SrCeO3 (P3m1): matching a target electronic permittivity by varying the biaxial strain in the (0001) plane

The task was to set the biaxial strain in the (0001) plane so that SrCeO3 (P3m1) had an electronic permittivity of 5.84, within 0.01. Calculations with PBE in VASP answered it. The available settings were 0, +0.8, +1.6 and +2.4 %. No others could be used.

We started at 0 %. The result was 5.72. The first run sat at the edge of the available settings, and its value came out too low. That left one side to search. +0.8 % came next and gave 5.76. Fitting a straight line to the last two points gave about +2.40 %. At +2.4 %, the nearest available setting, the value was 5.87. From the last two runs, a straight line gave about +1.96 %. We took +1.6 %, the closest available. It gave 5.82. We stopped here. The neighbours +1.6 % and +2.4 % gave results on either side of the target of 5.84, but both fell outside the tolerance. The closer was +1.6 %, at 5.82. Interpolating linearly between them gave roughly +1.92 %.